Target: a band gap of 3.458 eV ± 0.030 eV for Ba2LaTaO6 (R-3). Runs with PW91 in VASP vary the biaxial strain in the (0001) plane until the target is met. Structure relaxation precedes these calculations and uses PBE. Runs are possible only at 0, +1.5, +3 and +4.5 %.

We start at 0 % and get 3.696 eV.

The first run uses the setting at one end of the range and gives a value that is too high. Only settings on one side remain, so +3 % comes next. It gives 3.354 eV.

A straight line through the last two results puts the target at roughly +2.1 %. At +1.5 %, the nearest setting available, the value is 3.526 eV.

No setting reaches 3.458 eV within the tolerance. +1.5 % and +3 % are neighbours, and their results bracket the target, but neither lies within the tolerance. The closest is +1.5 %, with 3.526 eV. A straight line between the two results reaches 3.458 eV at about +2.1 %.